Screening crystals of space group F-43m for a target band gap

In this example we search 10 crystals of space group F-43m for one with a band gap of 1.7 eV, within 0.1 eV. Each candidate's band gap is calculated in turn with HSE06 in VASP 6.6.1. Before these calculations, the crystal structures were relaxed with a different method, PBEsol. The following table gives the mean atomic mass of each candidate. These values are already known.

| candidate | mean atomic mass (u) |
|---|---|
| BaZrTiSnO6 | 49.11 |
| BaSrZrTiO6 | 46.00 |
| CsKNiF6 | 38.30 |
| ZnSO4 | 26.91 |
| MgTiGaIr | 83.53 |
| CaZrSnPbO6 | 55.32 |
| BaCaZrTiO6 | 41.25 |
| Al2AsP | 39.96 |
| ZnCr4CuSe8 | 69.19 |
| BaMgZrTiO6 | 39.67 |

A helpful pattern from earlier results on crystals of space group F-43m is that a higher mean atomic mass usually comes with a smaller band gap. We follow it when choosing.

The first candidate is BaCaZrTiO6. Its band gap comes out as 3.9 eV. That is too high, so we pick a crystal with a higher mean atomic mass: CaZrSnPbO6, whose mean atomic mass is 55.32 u. It gives 4.8 eV. The result for CaZrSnPbO6 has moved away from the target, against the rule of thumb, so mean atomic mass is not all that counts. We carry on with the search. We are above the target, so we go to MgTiGaIr, whose mean atomic mass is higher at 83.53 u. This gives 1.7 eV. That is close enough to the target of 1.7 eV, so the search ends with this crystal.